The aim of this part of the work was to locate the share of Se replaced by Te for which the mean nearest-neighbour distance of GaAg2BSe4 (I-4) equals 2.29 Å within a tolerance of 0.01 Å. The calculations were carried out with PET-OMAD-S+D3(BJ) in UPET 0.3.1. Since runs are possible only at 0, 25, 50, 75 and 100 %, the answer is restricted to these values.

An initial calculation at 0 % yields 2.23 Å. The opening run used an extreme setting and fell short of the target. This left settings on only one side to test, so 25 % was tried next and yielded 2.25 Å. A straight line through the last two results reaches the target at about 75 %. The nearest available setting is 75 %, which gives 2.31 Å. Drawing a straight line through the last two points suggests that the target is reached at roughly 58 %. At the nearest available setting, 50 %, the calculation yields 2.29 Å. This value lies within the tolerance, so the search was complete after four runs.